Sought: the biaxial strain in the (001) plane at which the effective hole mass of ZrHf3Se2S6 (Pm) reaches 0.398 mₑ, within 0.010 mₑ. This is answered by calculations with PBE+D3(BJ) in VASP 6.6.1. No settings other than 0, +1.5, +3 and +4.5 % are available for runs.

The first run is made at +4.5 %. Result: 0.648 mₑ. The result from the first run, made at one end of the settings, is too high. The search is thus confined to one side, and +3 % follows. The value obtained is 0.632 mₑ.

The step went the right way and fell short, so 0 % is tried next. It gives 0.398 mₑ. With this, the target of 0.398 mₑ is matched within the tolerance. The search ends here.